### Finding the number of layers at which WMoSe4 (Pmmn) reaches a target band gap

We sought the number of layers at which the band gap of WMoSe4 (Pmmn) reaches 1.00 eV, within 0.03 eV, using PBE calculations in CP2K. Each structure had been relaxed with PBE+D3(BJ) before the present calculations. Within this study, runs can be made at 1, 2, 3 and 5 layers and at no other setting.

A first calculation at 2 layers results in 1.18 eV. A second run at 5 layers, made because the first value was too high and the direction not yet known, yields 0.90 eV. The target lies between the results at 2 layers and 5 layers, so 3 layers was tried next. It gives 1.01 eV. This lies within the tolerance, and the search for 1.00 eV ended after three runs.